## Screening of crystals that contain germanium for a target bulk modulus

Calculations with PBE in CP2K 2026.2 were run one candidate at a time to find which of 15 crystals that contain germanium gives a bulk modulus of 72.15 GPa within 4.00 GPa. From earlier calculations, the volume per atom was available for every candidate:

| candidate | volume per atom (Å³) |
|---|---|
| HfPtGe (half-Heusler) | 19.62 |
| TaSi3Ge4 (P-43m) | 23.35 |
| SiGe (Pmna) | 22.08 |
| Si3Ge3Sn4 (R3m) | 27.80 |
| Ge3Pb (C2/m) | 28.66 |
| GePb2C (P3m1) | 26.46 |
| GePb2C (R3m) | 26.64 |
| GeTe (rock salt) | 27.27 |
| GeSn3Pb2 (Imm2) | 36.80 |
| ZrPtGe (half-Heusler) | 20.00 |
| Mg2HfGeO6 (R3) | 11.03 |
| Si2GeC (P-4m2) | 15.33 |
| RuGe (CsCl type) | 14.19 |
| Ge3C (R3m) | 18.04 |
| CoGe (P2_13) | 12.60 |

The candidates were ordered using a trend found in earlier results for crystals that contain germanium: those with a larger volume per atom mostly had a lower bulk modulus.

The initial candidate, Si3Ge3Sn4, yielded a bulk modulus of 50.20 GPa. Since the value fell short of the target, TaSi3Ge4 was chosen for its smaller volume per atom of 23.35 Å³. The result was 70.31 GPa. The result met the target of 72.15 GPa within the tolerance, so this was the crystal being sought.